## Identification of a crystal with a given mean nearest-neighbour distance among crystals of space group Pmm2

This entry searches 14 crystals of space group Pmm2 for a mean nearest-neighbour distance of 2.8414 Å, allowing a deviation of 0.0300 Å. Each candidate is calculated separately with PBEsol in Quantum ESPRESSO. The mean atomic mass is already known for each candidate and is listed below:

```
candidate   mean atomic mass (u)
ZnHgSeS                     94.3
InAgAu2                    154.2
Ag6SiSb                     99.6
SrPbAsI                    124.2
KGaTeO                      63.1
NaZn2TlF6                   47.2
ZnCd3S4                     66.4
Ga5InSb5As                  95.6
RbLiTa2O6                   55.0
KCuAgI3                     98.5
KLiTa2O6                    50.4
BaHf2SnO6                   70.9
CsLiTa2O6                   59.8
Zn4TeSe2S                   72.4
```

For crystals of space group Pmm2, previous results indicate that the mean nearest-neighbour distance is mostly larger where the mean atomic mass is higher. The choice of the next candidate is based on this trend.

For CsLiTa2O6, the first candidate, the calculation yields 1.9757 Å.

A higher mean atomic mass is called for, as the last value was too low. For SrPbAsI, with a mean atomic mass of 124.2 u, the calculation gives 2.9305 Å.

A lower mean atomic mass is called for, as the last value was too high. For Ag6SiSb, with a mean atomic mass of 99.6 u, the calculation gives 2.8416 Å.

This value agrees with the target of 2.8414 Å within the tolerance, so this crystal is the one sought.